## Searching films that contain tellurium for a given minimum direct gap

We are looking among 9 films that contain tellurium for one with a minimum direct gap of 0.406 eV, give or take 0.040 eV. Each candidate is calculated separately with PBEsol in Quantum ESPRESSO 7.5. Earlier calculations provide the mean nearest-neighbour distance for every candidate, listed in the following table.

```json
[
  {"candidate": "Cd3Te2Se(10-10)", "crystal structure": "–", "film": "12 Å, Se at the surface", "mean nearest-neighbour distance (Å)": 2.691},
  {"candidate": "BaCdTe2(110)", "crystal structure": "–", "film": "10 Å, Cd at the surface", "mean nearest-neighbour distance (Å)": 3.058},
  {"candidate": "CdHgTeSe(11-20)", "crystal structure": "P3m1", "film": "4.5 Å", "mean nearest-neighbour distance (Å)": 2.609},
  {"candidate": "RbAuTe(001)", "crystal structure": "Pmma", "film": "7.2 Å", "mean nearest-neighbour distance (Å)": 2.952},
  {"candidate": "Zn2Cd2Te3Se(11-20)", "crystal structure": "–", "film": "9 Å, Se at the surface", "mean nearest-neighbour distance (Å)": 2.564},
  {"candidate": "LaTeF(100)", "crystal structure": "P4/nmm", "film": "10.6 Å", "mean nearest-neighbour distance (Å)": 2.652},
  {"candidate": "HgTe(10-10)", "crystal structure": "wurtzite", "film": "12.0 Å", "mean nearest-neighbour distance (Å)": 2.781},
  {"candidate": "CdHg4Te5(11-20)", "crystal structure": "R3m", "film": "9.2 Å", "mean nearest-neighbour distance (Å)": 2.768},
  {"candidate": "InAuTe2(11-20)", "crystal structure": "R3m", "film": "9.1 Å", "mean nearest-neighbour distance (Å)": 2.717}
]
```

Among films that contain tellurium, a larger mean nearest-neighbour distance has mostly gone with a smaller minimum direct gap in earlier results. That guides which candidate we try.

1. We start with InAuTe2(11-20): 0.771 eV.
2. Too high, which points to a larger mean nearest-neighbour distance. CdHg4Te5(11-20), at 2.768 Å, gives 0.724 eV.
3. Since that is too high, we choose RbAuTe(001), with a larger mean nearest-neighbour distance of 2.952 Å, and obtain 1.172 eV.
4. RbAuTe(001) went the wrong way despite its mean nearest-neighbour distance. So mean nearest-neighbour distance alone does not decide it, and the search goes on. Since that is too high, we choose BaCdTe2(110), with a larger mean nearest-neighbour distance of 3.058 Å, and obtain 0.399 eV.

This is the crystal we were after, found after four runs.